**Share of Ca replaced by Mg as a control on the lattice parameter a of CaF2 (fluorite)**

Which share of Ca replaced by Mg gives CaF2 (fluorite) a lattice parameter a of 4.924 Å, within 0.030 Å, is the question here, and calculations with AM05 in VASP 6.6.1 settle it. We restrict the runs to 0, 25, 50, 75 and 100 %, and no intermediate settings are computed.

A first run at 25 % returns 5.329 Å. We need a second point to find the direction, as the result is too high. At 75 %, the calculation yields 5.082 Å.

A further step in the same direction, to 100 %, follows and gives 4.944 Å. The value now falls within the tolerance, which ends the search after three runs.